We want the pressure at which LiCu2Si (Heusler) has a linear thermal expansion coefficient at 300 K of 12.4 ×10⁻⁶/K, give or take 0.4 ×10⁻⁶/K. I used PBEsol in Quantum ESPRESSO to find it. The runs are limited to 0, 5, 10, 15 and 20 GPa.

The first run, at 15 GPa, gives 10.2 ×10⁻⁶/K. The result falls short of the target. One run can't tell me which way to move, so I tried 10 GPa as well. It came out at 11.6 ×10⁻⁶/K.

A linear estimate through the last two runs points to about 7.1 GPa. 5 GPa is the nearest setting available, and it gives 13.7 ×10⁻⁶/K. I ran out of settings to try. The target of 12.4 ×10⁻⁶/K is bracketed by 5 GPa and 10 GPa, which sit next to each other. Neither result is close enough. The best available is 10 GPa, at 11.6 ×10⁻⁶/K. Drawing a straight line between the two results, the target would fall at about 8.1 GPa.